### A crystal with a set effective hole mass, sought among crystals that contain tantalum

Using PBE+U in SIESTA, we calculate the effective hole mass of one candidate after another from 10 crystals that contain tantalum until one comes within 0.030 mₑ of 1.876 mₑ. All structures had first been relaxed with PBEsol, and the calculations were then done on them.

The following table shows the minimum direct gap of the candidates, as found in earlier calculations.

```
candidate,structure,minimum direct gap (eV)
Li2TaNbO6,R-3,2.97
Ta3SbO10,P4mm,1.59
Li2TaAsO6,R-3,3.14
Ta3VO10,Pm,1.78
Ta3VO10,P4mm,0.30
Ta3NbO10,Pm,2.65
TaSbO5,P2/m,1.23
Li2TaVO6,R-3,1.83
Li2TaSbO6,R-3,3.34
Ta3SbO10,Pmm2,1.70
```

Earlier results for crystals that contain tantalum show that those with a larger minimum direct gap mostly have a larger effective hole mass. This guides the choice of the next candidate.

First, Li2TaAsO6 is calculated, giving 2.277 mₑ. As the result lies above the target, the next choice is Li2TaVO6, with a smaller minimum direct gap of 1.83 eV. It gives 1.874 mₑ. Since this agrees with 1.876 mₑ, the crystal sought has been found, after two runs.